# Screening lead-doped crystals for a specified change in volume per atom

Which of 9 lead-doped crystals has a change in volume per atom of 7.291 %, within 0.100 %? The change in volume per atom is calculated with PBE in Quantum ESPRESSO, one candidate at a time. Earlier calculations provide the distance to the site's neighbours listed below for each candidate.

| candidate | crystal structure | defect | mean distance to neighbours (Å) |
|---|---|---|---|
| MnPtSb | half-Heusler | Pb-doped, cell of 24 atoms | 2.772 |
| Al3CuPt | P-3m1 | Pb-doped, cell of 30 atoms | 2.935 |
| AlInP2 | P-4m2 | Pb-doped, cell of 32 atoms | 2.715 |
| CaAlF5 | C2/c | Pb-doped, cell of 28 atoms | 2.238 |
| AlGaIn2P4 | P3m1 | Pb-doped, cell of 32 atoms | 2.701 |
| NaLiTa2O6 | R3 | Pb-doped, cell of 40 atoms | 2.601 |
| GaIn5As4P2 | Pm | Pb-doped, cell of 24 atoms | 2.758 |
| Sc3TiN4 | Pm-3m | Pb-doped, cell of 32 atoms | 2.490 |
| NaAlO2 | R-3m | Pb-doped, +1.2% biaxial strain in the (0001) plane, cell of 28 atoms | 2.250 |

Among lead-doped crystals, those with a larger distance to the site's neighbours have mostly had a smaller change in volume per atom in earlier results, and the search uses this.

Starting with Pb-doped MnPtSb gives a change in volume per atom of 0.570 %. The value falls short of the target, so the next candidate has a smaller distance to the site's neighbours. Pb-doped CaAlF5, at 2.238 Å, gives 7.343 %. That is close enough to the target, and this crystal is the one looked for.